Finding the biaxial strain in the (0001) plane that gives RhTe2 (CdI2 type) a chosen mean nearest-neighbour distance

Our question is at what biaxial strain in the (0001) plane the mean nearest-neighbour distance of RhTe2 (CdI2 type) reaches 2.670 Å, allowing a tolerance of 0.002 Å. To answer it, we run calculations with PBE+rVV10L in VASP 6.6.1. Only -2.4, -1.2, 0, +1.2 and +2.4 % are available as settings for the runs, and any answer must be chosen from among them.

At 0 %, the starting point of the search, the result is 2.661 Å.

Because the current value is too low, we need to push it the other way. Here a basic physical fact helps: stretching a crystal usually moves its atoms apart. Following it, we choose +1.2 % and obtain 2.669 Å.

This is close enough to 2.670 Å to count as a match, so no further runs are needed. In total we made two runs.